For Ba2SrTi3O9 (Amm2), the biaxial strain in the (010) plane that gives a minimum direct gap of 2.473 eV, within 0.020 eV, is sought with r2SCAN calculations in VASP 6.6.1. Before these calculations, each structure was relaxed with PBEsol. Runs can be made at -4.5, -3, -1.5 and 0 % and at no other settings.

The search starts at 0 % and gets 2.832 eV. The first run used the extreme setting and gave a value that is too high, so only settings on one side remain. The next is −3 %, which gives 2.629 eV.

A straight line through the last two runs reaches the target at about −5.3 %. The nearest available setting, −4.5 %, gives 2.486 eV. This is within tolerance of the target, 2.473 eV, and the search ends after three runs.

The runs above, in sequence:

| strain (%) | minimum direct gap (eV) |
|---|---|
| 0 | 2.832 |
| −3 | 2.629 |
| −4.5 | 2.486 |